Which of 12 crystals of space group P-4m2 comes to a maximum zone-centre phonon frequency without LO shift of 749.22 cm⁻¹, within 20.00 cm⁻¹, was determined through successive SevenNet-0 calculations in SevenNet, one candidate per run. For all candidates, the mean atomic mass is known beforehand, as shown below.

| candidate | mean atomic mass (u) |
|---|---|
| Si7Ge | 34 |
| LuNbO4 | 55 |
| Ga2AsP | 61 |
| HfGeO4 | 53 |
| GaInSb2 | 107 |
| Gd2AuSn4 | 141 |
| HfTiO4 | 48 |
| Hf3VO8 | 60 |
| SiSnC2 | 43 |
| Ba3Ca3InBiO2 | 89 |
| HfTi3S8 | 48 |
| HfSn3S8 | 66 |

The choice was guided by earlier results for crystals of space group P-4m2, in which a higher mean atomic mass usually accompanied a lower maximum zone-centre phonon frequency without LO shift.

The first candidate is GaInSb2, whose maximum zone-centre phonon frequency without LO shift comes out as 173.16 cm⁻¹.

The result lies below the target, and the search moves to a lower mean atomic mass. For SiSnC2 (43 u) the calculation yields 743.90 cm⁻¹.

This crystal is therefore the one that was sought, and the search ended there.